For TiSiC2 (P6_3mc), we look for the thickness of a film with (10-10) faces at which the minimum direct gap comes to 1.017 eV, allowing a deviation of 0.030 eV. Each run uses PBE in Quantum ESPRESSO. Calculations are available only at the following settings: 5.6, 8.4, 11.2 and 14 Å.

Starting at 11.2 Å, the calculation yields 0.559 eV. So far the value is below the target. A second point at 8.4 Å gives 0.668 eV. Moving further in the same direction, to 5.6 Å, we obtain 1.031 eV. This is within the tolerance, so the search ends.